Setting the mean nearest-neighbour distance of TiO2 (P6_222) by adjustment of the biaxial strain in the (11-20) plane

Calculations with VASP, using PBEsol, are employed to determine the biaxial strain in the (11-20) plane at which the mean nearest-neighbour distance of TiO2 (P6_222) equals 1.803 Å to within 0.001 Å. Calculations are, however, available only at -4.5, -3, -1.5 and 0 %, so the answer must be drawn from these settings alone.

At 0 %, the calculation yields 1.808 Å. -3 % is the setting taken next. The reasoning is straightforward: the value is at present too high, and stretching a crystal usually moves its atoms apart. At -3 % the calculation gives 1.799 Å. A linear estimate from the last two points places the target near -1.7 %, so the next run is at -1.5 %, the closest setting available. It gives 1.803 Å. With the target met to within the tolerance, nothing further is required.